Using VASP with PBEsol, we search for the biaxial strain in the (100) plane at which SiSnC2 (P-4m2) has a strain normal to the plane of 0.434 %, to within 0.040 %. Runs can be done at -1, -0.5, +0.5 and +1 %, but not at any setting in between or beyond.

At +1 %, the first result is -0.388 %. So far the value is too low. Since a crystal that is stretched in a plane usually gets thinner across it, the next setting to try is -0.5 %, which gives 0.220 %.

Drawing a straight line through the last two points puts the target near -1.03 %, so we run at -1 %, the closest setting available, and get 0.444 %. This result is close enough, so no further runs are needed.